# Adjusting the strain along [001] under uniaxial stress until Ba2HfTaO6 (P4/mmm) has the required density

I looked for the strain along [001] under uniaxial stress at which the density of Ba2HfTaO6 (P4/mmm) hits 8.458 g/cm³ (tolerance 0.009 g/cm³), using PBE in CP2K. Runs are only available at -3.6, -2.4, -1.2 and 0 %.

I started at -1.2 % and got 8.510 g/cm³. Since stretching a crystal usually lowers its density and the value so far is too high, 0 % is the next setting to try. It gives 8.452 g/cm³. This is within the tolerance, and the search is done. An interpolation between the runs puts exactly 8.458 g/cm³ at about -0.12 %.